Finding the share of Se replaced by S at which SiSe2 (Ibam) attains a chosen band gap

This section concerns the share of Se replaced by S needed for the band gap of SiSe2 (Ibam) to reach 3.18 eV, within a tolerance of 0.07 eV. I ran HSE06@PBE calculations in GPAW 26.7.0 at successive settings. I took the crystal structures from earlier relaxations performed with PBE+D3(BJ). Calculations can be carried out only at the following settings: 0, 25, 50, 75 and 100 %.

My first run used 50 % and gave a value of 2.98 eV.

The result is too low, but one point cannot show the direction of change, so I added a run at 25 %. This gave 2.65 eV.

From a linear estimate through the last two points, the target should lie at roughly 65 %. I chose 75 % as the nearest available setting, which gave 3.31 eV.

For the adjacent settings 50 % and 75 %, the results enclose 3.18 eV but remain outside the tolerance. I found the closest agreement for 75 %, with 3.31 eV. Linear interpolation between 50 % and 75 % suggests that the target corresponds to about 65 %.